To find out which share of Co replaced by Fe gives YCo2B2 (I4/mmm) a density of states near the Fermi level of 0.432 states/eV per atom, within 0.020 states/eV per atom, we carry out a series of PBEsol calculations in GPAW. Calculations are available only at the following settings: 0, 25, 50, 75 and 100 %.

We begin at 75 % and obtain 0.686 states/eV per atom. The value is too high, and the direction to move is not yet known, so a second run follows at 50 %. It yields 0.516 states/eV per atom. Since the last step helped but fell short, we take a further step to 25 %, which gives 0.441 states/eV per atom. That is close enough to the target of 0.432 states/eV per atom, and the search stops.

To summarise the procedure, the runs are set out below in the order in which they were carried out.

```
share replaced (%),DOS within 0.4 eV of the Fermi level (states/eV per atom)
75,0.686
50,0.516
25,0.441
```